One by one, 10 films with (11-20) faces are calculated with PBE in the unnamed code, with the goal of finding a surface energy of 1.1 J/m² within 0.1 J/m².

The mean nearest-neighbour distance of every candidate is already known from earlier calculations and is collected below.

```
candidate,crystal structure,film,mean nearest-neighbour distance (Å)
Ga3InP4(11-20),P3m1,7.9 Å,2.37
InGaZnO4(11-20),R3m,5.0 Å,1.95
In2AsP(11-20),R3m,8.6 Å,2.58
TaMoCN(11-20),P3m1,4.4 Å,2.10
CdPbTe2(11-20),R-3m,11.2 Å,2.97
GePb4C3(11-20),P3m1,3.9 Å,2.27
AuPtSn2(11-20),P-3m1,4.3 Å,2.71
LaI(11-20),NiAs type,6.0 Å,3.28
Al3NiPt(11-20),P3m1,6.2 Å,2.47
TaPbS2(11-20),P6_3/mmc,8.4 Å,2.55
```

The choice of candidates is guided by earlier results for films with (11-20) faces, in which a larger mean nearest-neighbour distance usually came with a lower surface energy.

The search starts with LaI(11-20), whose surface energy is found to be 0.6 J/m². Since the value is too low, we move to a crystal with a smaller mean nearest-neighbour distance, namely CdPbTe2(11-20) at 2.97 Å. Its result is 0.3 J/m². Contrary to the expected tendency, CdPbTe2(11-20) lies further from the target. The mean nearest-neighbour distance alone does not decide the outcome, and we continue. Being below the target, this result leads us to In2AsP(11-20), which has a smaller mean nearest-neighbour distance of 2.58 Å. The calculation returns 0.5 J/m². This is too low, so a crystal with a smaller mean nearest-neighbour distance is chosen next: GePb4C3(11-20), with a mean nearest-neighbour distance of 2.27 Å. It gives 0.5 J/m². That falls short of the target, which points to a smaller mean nearest-neighbour distance. The next candidate is InGaZnO4(11-20) (1.95 Å), and it yields 1.1 J/m². That crystal meets the target within the tolerance, so the search concludes here, having taken five runs.